**Screening crystals that contain sulfur by minimum direct gap**

Target: a minimum direct gap of 1.74 eV, tolerance 0.10 eV, among 12 crystals that contain sulfur. The calculations use HSE06+D3(BJ) in VASP 6.6.1 and treat one candidate at a time. The crystal structures come from an earlier relaxation with r2SCAN+D3(BJ). The following list shows the mean atomic mass, known for all candidates.

| candidate | structure | mean atomic mass (u) |
|---|---|---|
| HgH3CSO3 | C2/c | 32.85 |
| Sb2S3 | Pnma | 67.94 |
| MoS2 | P6_3/mmc | 53.36 |
| Cu2Bi2SeSO2 | P4mm | 86.01 |
| GaS | R3m | 50.89 |
| BS | P-3m1 | 21.44 |
| P2S3 | P2_1/c | 31.63 |
| H2C4SN | P2_1/c | 12.02 |
| GeSeS | P2/m | 61.22 |
| SO2 | Aea2 | 21.35 |
| TiS2 | R-3m | 37.33 |
| SnSeS | P2/m | 76.58 |

Earlier results for crystals that contain sulfur show a trend: as the mean atomic mass grows, the minimum direct gap mostly falls. This trend steers the choice of the next candidate.

For BS, the first candidate, the calculation gives 4.34 eV. The result exceeds the target. We move to a higher mean atomic mass and pick Sb2S3 (67.94 u), which gives 1.98 eV. The linear estimate from the last two results is a mean atomic mass of about 72.67 u. The nearest remaining candidate is SnSeS, at 76.58 u, which gives 1.74 eV. This is the crystal sought. The search takes three runs in all.